This section looks for the strain along [010] under uniaxial stress at which the uniaxial stress of Nb12Al3In (Pmmm) comes to 1.466 GPa (to within 0.300 GPa). The calculations use PBEsol in VASP 6.6.1. Runs are possible at -1.5, -0.75, +0.75 and +1.5 % and at no other settings.

The first run, at +1.5 %, gives 2.998 GPa. So far the result is too high. Given that more stretching needs more tensile stress, the setting on the side indicated is +0.75 %, and it yields 1.482 GPa. The value lies inside the tolerance, so the search finishes with two runs.